A target ionisation energy among films with (11-20) faces

Goal: among 10 films with (11-20) faces, find one whose ionisation energy is 4.8 eV within 0.1 eV. Method: RPBE calculations in GPAW 26.7.0, one candidate after another. The crystal structures were relaxed beforehand with a different method, PBEsol. Each candidate's band gap is known from earlier calculations. The values are:

```
candidate            crystal structure                    film  band gap (eV)
MgCd2O3(11-20)                    P3m1                   5.1 Å           1.25
TaSi3C4(11-20)                    P3m1                   6.3 Å           0.46
TiSiC2(11-20)                     P3m1                   6.5 Å           0.87
GaAlN2(11-20)                     P3m1                   7.9 Å           2.26
Hg2SeS(11-20)                     P3m1                   8.5 Å           0.99
GaAlP2(11-20)                      R3m                   3.9 Å           2.11
Zn4TeS3(11-20)                    P3m1                   7.8 Å           2.19
AlGa2Sb2P(11-20)                  P3m1                   4.2 Å           1.50
Al5Ga3In2N10(11-20)                  –  8 Å, In at the surface           1.43
Ga2Te3(11-20)                     R-3m                   8.1 Å           0.83
```

For films with (11-20) faces, earlier results give a useful rule: when the band gap is larger, the ionisation energy is mostly higher too. The choice below follows this rule.

Starting with AlGa2Sb2P(11-20), we obtain 5.1 eV.

To lower the result, we choose a smaller band gap. The candidate Hg2SeS(11-20) (0.99 eV) gives 5.5 eV.

Against the expected tendency, Hg2SeS(11-20) moved the result away from the target. The band gap alone does not determine the outcome. The search goes on. To lower the result, we choose a smaller band gap. The candidate TaSi3C4(11-20) (0.46 eV) gives 4.4 eV.

Linear estimate: a band gap of about 0.65 eV. Nearest candidate left: Ga2Te3(11-20), with 0.83 eV. Result: 4.8 eV.

This matches the target of 4.8 eV within the tolerance, so this crystal is the one we are looking for.